Among 12 crystals of space group I-4, one with an effective hole mass of 0.37 mₑ is sought. The tolerance is 0.03 mₑ. Calculations use HSE06 in VASP and cover one candidate per run.

Input data: the band gap of each candidate, from earlier calculations.

| candidate | band gap (eV) |
|---|---|
| Ga4SiGeSe2 | 1.5 |
| Zn2GePbP4 | 1.2 |
| InAg2BS4 | 2.2 |
| Al2CuAuS4 | 2.5 |
| BeCdGe2As4 | 1.0 |
| ZnInCdCuS4 | 1.8 |
| Ga4SeC2S | 2.2 |
| Ca2SiSnP4 | 2.1 |
| SiSnPb2P4 | 0.4 |
| ScInAg2S4 | 2.7 |
| AlCd2CuSe4 | 1.6 |
| AlAg2BSe4 | 2.4 |

Earlier results cover crystals of space group I-4. Within this group, the effective hole mass is mostly larger when the band gap is larger. This trend guides the next choice.

First, Ga4SiGeSe2 is tried. Its effective hole mass is 0.18 mₑ. Since the value is too low, ZnInCdCuS4 follows. Its band gap of 1.8 eV is larger. The calculation gives 0.57 mₑ. A straight line through the last two results puts the target at a band gap of about 1.6 eV. Among those left, AlCd2CuSe4 comes nearest, at 1.6 eV. It gives 0.37 mₑ. Its value meets the target of 0.37 mₑ within the tolerance. The search stops with this crystal.